The density of TaNbCo3Cu3 (P-6m2) depends on the biaxial strain in the (11-20) plane. We look for the biaxial strain in the (11-20) plane at which it equals 10.919 g/cm³, within 0.020 g/cm³. All runs use PBEsol in the unnamed plane-wave code. Only the settings -1.2, 0, +1.2 and +2.4 % are available for the calculations.

Start with a run at +2.4 %. This gives 10.630 g/cm³. The value so far is too low. We know that stretching a crystal usually lowers its density. This tells us which side to search. The next setting is 0 %, and it gives 10.918 g/cm³. The result agrees with the target 10.919 g/cm³ within the tolerance. We stop after two runs.